The aim here is to find the pressure at which the lattice parameter a of CaSi2 (R-3m) reaches 3.77 Å, within 0.01 Å. Calculations with r2SCAN in the unnamed plane-wave code provide the answer. Runs are available at 0, 1, 2 and 4 GPa and at no other settings.

Starting at 2 GPa, the calculation returns 3.80 Å.
It is known that pressure usually shortens the lattice parameters. Since the value found so far is too high, the search shifts accordingly to 4 GPa, where the result is 3.77 Å.
This is within the tolerance of the target value, so no further runs are needed.